Search among crystals of space group Immm for a crystal with the wanted Fermi velocity

This search looks for a crystal with a Fermi velocity of 4.23 ×10⁵ m/s, within 0.10 ×10⁵ m/s, among 10 crystals of space group Immm. Each candidate in turn gets an LAK calculation in VASP. The crystal structures come from a prior relaxation with r2SCAN.

For all candidates, the mean atomic mass is available beforehand, as listed below.

```
candidate,mean atomic mass (u)
Ta2AlGe,115.4
Nb3Al,76.4
TaPd2,131.3
Pd2Mo,102.9
TiPd2,86.9
AlRu3,82.5
NbPd2,101.9
AlMo3,78.7
VPt2,147.0
Ta2SiGe,115.7
```

Among crystals of space group Immm, a higher mean atomic mass mostly goes with a higher Fermi velocity, according to earlier results. The search uses this to choose among the candidates.

A calculation on Ta2AlGe opens the search and returns 6.27 ×10⁵ m/s. This is too high, so the next candidate has a lower mean atomic mass: AlMo3, at 78.7 u. It gives 4.03 ×10⁵ m/s. We next calculate AlRu3, whose mean atomic mass of 82.5 u lies nearest to the estimate of about 82.0 u from a straight line through the last two results. It gives 3.27 ×10⁵ m/s. With AlRu3, the result moves the wrong way despite the rule of thumb. Other factors besides the mean atomic mass matter, and the search goes on. To bring the result up toward the target, we choose a higher mean atomic mass: NbPd2 with 101.9 u, giving 5.83 ×10⁵ m/s. From a straight line through the two latest points, the target lies at a mean atomic mass of about 89.8 u. Among the rest, TiPd2 with 86.9 u is closest. It returns 4.21 ×10⁵ m/s. That identifies the crystal in question, which ends the search after five runs.